The aim was to find the biaxial strain in the (001) plane that brings the mean nearest-neighbour distance of MgHgPb2As4 (I-4) to 2.642 Å, within 0.001 Å. I calculated it with PBEsol in Quantum ESPRESSO. The answer has to come from runs at -0.5, 0, +0.5 and +1 %, as I cannot run at any other setting.

At +1 %, the first run gives 2.654 Å.

The current value is too high. From physics, stretching a crystal usually moves its atoms apart. The next setting is therefore 0 %, and there the value is 2.646 Å.

A straight line through the last two runs reaches the target at about -0.50 %. The nearest setting available is -0.5 %, which gives 2.642 Å.

This meets the target: at -0.5 % the result is 2.642 Å, after three runs in all.